Among 12 crystals that contain magnesium, the task is to find a crystal whose density is 4.895 g/cm³ to within 0.070 g/cm³. The density is calculated with LAK, in VASP, candidate by candidate.

The candidates are listed below with their mean atomic mass, which is already known.

| candidate | structure | mean atomic mass (u) |
|---|---|---|
| MgSiN2 | I-42d | 20 |
| BaMgC2O6 | R-3m | 28 |
| Mg3As2 | P-3m1 | 45 |
| Mg3ZnO4 | Cmmm | 25 |
| Mg3Ag2Se4 | P-43m | 67 |
| Mg3Cd3Se5S | P31m | 70 |
| Na2MgC2O6 | R-3 | 17 |
| MgZnSe2 | R-3m | 62 |
| MgZn3Te4 | Pmm2 | 91 |
| CaMg2BiP | P3m1 | 66 |
| CsMgBr3 | P6_3/mmc | 79 |
| MgO2 | Pa-3 | 19 |

Earlier results suggest that, within crystals that contain magnesium, the density is mostly higher where the mean atomic mass is higher. This informs the next choice.

1. First comes Mg3ZnO4. Its density is 4.426 g/cm³.
2. The result falls short, so a higher mean atomic mass is tried: Mg3As2, at 45 u, gives 3.459 g/cm³.
3. The result for Mg3As2 moved away from the target, against the rule of thumb, so the mean atomic mass is not all that counts. The search continues. As the value is below the target, MgZn3Te4 is chosen next for its higher mean atomic mass of 91 u. It yields 4.856 g/cm³.

This crystal is the one sought, and the search ends.